The lattice parameter a of AuSbPBr (P3m1) is to be brought to 3.5712 Å, with a tolerance of 0.0030 Å, by varying the pressure. All values are obtained from PBE+D3(BJ) calculations in VASP. Only a limited set of settings is available for the calculations, namely 0, 0.5, 1 and 2 GPa.

First, the calculation is carried out at 0 GPa. The result is 3.6387 Å. It is known that pressure usually shortens the lattice parameters. With the current value too high, the setting is therefore moved to 1 GPa, and 3.6038 Å is obtained. The linear estimate from the last two runs is about 1.93 GPa. Since 2 GPa is the nearest available setting, it is chosen, and it gives 3.5722 Å. The required value, 3.5712 Å, is reproduced within the tolerance, and the search is concluded.

In the table that follows, the runs are reproduced in the sequence in which they were carried out.

```
pressure (GPa)	a (Å)
0	3.6387
1	3.6038
2	3.5722
```